**Search over strain along [100] under uniaxial stress for a target volume per atom in Al4In2P5N (Cm)**

This entry records the search for the strain along [100] under uniaxial stress at which the volume per atom of Al4In2P5N (Cm) reaches 20.70 Å³, within 0.01 Å³. Each run is a PET-OMat-S calculation performed in UPET. Calculations are available only at the following settings: -0.75, 0, +0.75 and +1.5 %.

The search begins at +1.5 %, where the result is 20.77 Å³. So far the result is too high. It is known that stretching a crystal usually gives it more volume. The search therefore moves to 0 %, which yields 20.63 Å³. Linear estimation from the two latest results suggests a setting of about +0.75 %. The nearest one available, +0.75 %, returns 20.70 Å³. This lies within the tolerance around the target of 20.70 Å³, and the search ends after three runs.

A complete list of the runs, arranged in the order in which they were made, is given in the table below.

<table>
<tr><th>strain (%)</th><th>volume per atom (Å³)</th></tr>
<tr><td>1.5</td><td>20.77</td></tr>
<tr><td>0</td><td>20.63</td></tr>
<tr><td>0.75</td><td>20.70</td></tr>
</table>